Search among crystals that contain scandium for a specified band gap

Target: a band gap of 2.306 eV, within 0.100 eV, among 13 crystals that contain scandium. Each candidate is calculated in turn with PBEsol in VASP.

From earlier calculations, the mean nearest-neighbour distance of each candidate is:

\begin{tabular}{lrr}
\hline
candidate & structure & mean nearest-neighbour distance (Å) \\
\hline
LuScPCl & R3m & 2.62 \\
ScGa3N4 & Pm & 1.96 \\
Sc2AlIn3N6 & C2/m & 2.18 \\
Sc2AlIn5 & I4/mmm & 3.10 \\
La2ScFeO6 & R-3 & 2.03 \\
ScInSi2O7 & C2/m & 1.72 \\
ScNiPt4 & Cmmm & 2.58 \\
ScAgSn2O6 & I-42m & 2.11 \\
ScSbO4 & I-4 & 1.89 \\
GdScIr4 & F-43m & 2.77 \\
ScGa4In3N8 & P1 & 1.99 \\
Y2ScAl2N5 & R3m & 2.02 \\
ScGe3H3O6 & R3m & 1.41 \\
\hline
\end{tabular}

Within crystals that contain scandium, the mean nearest-neighbour distance and the band gap have tended to move in opposite directions: those with a larger mean nearest-neighbour distance mostly have a smaller band gap. This informs the choice.

First up is LuScPCl, at 0.000 eV. Next, ScSbO4, picked for its smaller mean nearest-neighbour distance of 1.89 Å because the last value was too low. It returns 3.553 eV. The next choice follows a straight line through the last two results, which reaches the target at a mean nearest-neighbour distance near 2.15 Å. Nearest remaining is Sc2AlIn3N6 (2.18 Å), with 1.683 eV. On a linear estimate, the target corresponds to a mean nearest-neighbour distance of about 2.08 Å. Running ScAgSn2O6, the closest remaining candidate at 2.11 Å, gives 1.157 eV. ScAgSn2O6 goes against the rule of thumb, showing that mean nearest-neighbour distance does not fully determine the result. Further candidates follow. With the result too low, the search moves to ScGa3N4, whose mean nearest-neighbour distance is 1.96 Å, a smaller value. It yields 2.245 eV. That matches the target of 2.306 eV, and the search ends after five runs.